Out of 12 crystals that contain aluminium, one is sought whose formation energy equals -0.18 eV/atom within 0.04 eV/atom. The formation energy is computed candidate by candidate with LDA in CP2K.

For each candidate, earlier calculations provide the mean nearest-neighbour distance. They are summarised below.

```json
[
  {"candidate": "Al2Ga2AsN3 (Cm)", "mean nearest-neighbour distance (Å)": 1.9816},
  {"candidate": "AlIn2As3 (P3m1)", "mean nearest-neighbour distance (Å)": 2.5219},
  {"candidate": "YAl2InN4 (P3m1)", "mean nearest-neighbour distance (Å)": 1.9686},
  {"candidate": "Al3BiSbAs (P3m1)", "mean nearest-neighbour distance (Å)": 2.5577},
  {"candidate": "AlIn2Sb2As (P3m1)", "mean nearest-neighbour distance (Å)": 2.6152},
  {"candidate": "AlInSbAs (R3m)", "mean nearest-neighbour distance (Å)": 2.5324},
  {"candidate": "AlPN2 (C2/m)", "mean nearest-neighbour distance (Å)": 1.6998},
  {"candidate": "AlCo (R-3m)", "mean nearest-neighbour distance (Å)": 2.4355},
  {"candidate": "Al2GaInN4 (I-42m)", "mean nearest-neighbour distance (Å)": 1.9294},
  {"candidate": "AlInCu2O4 (P-3m1)", "mean nearest-neighbour distance (Å)": 1.8830},
  {"candidate": "Al2Ga2AsP3 (P3m1)", "mean nearest-neighbour distance (Å)": 2.3588},
  {"candidate": "Al3Ga4N7 (R3m)", "mean nearest-neighbour distance (Å)": 1.8982}
]
```

For crystals that contain aluminium, those with a larger mean nearest-neighbour distance have mostly shown a higher formation energy in earlier results. The choice of the next candidate follows this pattern.

1. The calculation begins with Al2GaInN4 and yields -1.10 eV/atom.
2. The value falls short of the target, so the search moves to a larger mean nearest-neighbour distance. The next candidate, AlIn2As3, has 2.5219 Å. It yields -0.28 eV/atom.
3. A straight line through the last two results puts the target at a mean nearest-neighbour distance of about 2.5942 Å. Of the remaining candidates, AlIn2Sb2As comes nearest, with 2.6152 Å. It gives -0.17 eV/atom.

It meets the target of -0.18 eV/atom within the tolerance. The search ends after three runs.